To find which of 11 crystals of space group P6_3/mmc reaches a bulk modulus of 132 GPa (within 9 GPa), candidates were run one by one with r2SCAN in the unnamed plane-wave code.

Known values of the mean nearest-neighbour distance, from earlier calculations, are as follows.

<table>
<tr><th>candidate</th><th>mean nearest-neighbour distance (Å)</th></tr>
<tr><td>BaNbS3</td><td>2.6858</td></tr>
<tr><td>Ti3AlC2</td><td>2.2297</td></tr>
<tr><td>MgWN2</td><td>2.1298</td></tr>
<tr><td>ZnWN2</td><td>2.1353</td></tr>
<tr><td>SrCuN</td><td>2.3714</td></tr>
<tr><td>Ti3SiC2</td><td>2.2057</td></tr>
<tr><td>Au</td><td>2.8918</td></tr>
<tr><td>MgZn3</td><td>2.7536</td></tr>
<tr><td>C</td><td>1.5369</td></tr>
<tr><td>Nb3AlC2</td><td>2.3059</td></tr>
<tr><td>Zr2InC</td><td>2.5224</td></tr>
</table>

For crystals of space group P6_3/mmc, earlier results link a larger mean nearest-neighbour distance to a lower bulk modulus in most cases. The choice of candidates follows that trend.

Run 1: Nb3AlC2, with 211 GPa.

The value is above target. A larger mean nearest-neighbour distance should help, so Zr2InC (mean nearest-neighbour distance 2.5224 Å) was run next and gives 126 GPa.

The crystal meets the requirement, so no further candidates are checked. Total: two runs.